Which of these 11 crystals that contain potassium has a minimum direct gap of 1.72 eV, to within 0.10 eV? To find out, we calculate the minimum direct gap for one candidate at a time, using PBEsol in VASP 6.6.1. The atomic positions and cell shapes come from an earlier relaxation with PBE.

For each candidate, the mean atomic mass is already available. The table below lists it.

```json
[
  {"candidate": "KCl (rock salt)", "mean atomic mass (u)": 37.3},
  {"candidate": "KAg3O2 (P-3m1)", "mean atomic mass (u)": 65.8},
  {"candidate": "KLaTi2O6 (Amm2)", "mean atomic mass (u)": 37.0},
  {"candidate": "KAlMo2O8 (P-3m1)", "mean atomic mass (u)": 32.2},
  {"candidate": "KSrZrBiO6 (F-43m)", "mean atomic mass (u)": 52.3},
  {"candidate": "K3PS4 (I-42m)", "mean atomic mass (u)": 34.6},
  {"candidate": "KNaBr2F8 (I422)", "mean atomic mass (u)": 31.2},
  {"candidate": "KNbO3 (R3m)", "mean atomic mass (u)": 36.0},
  {"candidate": "K2PbAs2 (Ibam)", "mean atomic mass (u)": 87.0},
  {"candidate": "K2TaAsO6 (Fm-3m)", "mean atomic mass (u)": 43.0},
  {"candidate": "KScTeS (R3m)", "mean atomic mass (u)": 60.9}
]
```

Earlier results for crystals that contain potassium show that those with a higher mean atomic mass mostly have a smaller minimum direct gap. We can use this to guide our choice among the candidates.

Our first choice is KScTeS, and the calculation gives 1.27 eV.

Too low. So the next pick has a lower mean atomic mass. KSrZrBiO6, with 52.3 u, gives 1.24 eV.

Here the rule of thumb fails: KSrZrBiO6 takes us away from the target. The mean atomic mass is a useful guide, but not the only thing that counts. We go on to the next step. Since the value is too low, a crystal with a lower mean atomic mass is chosen next. This is K2TaAsO6, with 43.0 u, and it gives 1.66 eV.

Because this result is within the tolerance, this crystal is the one we were looking for.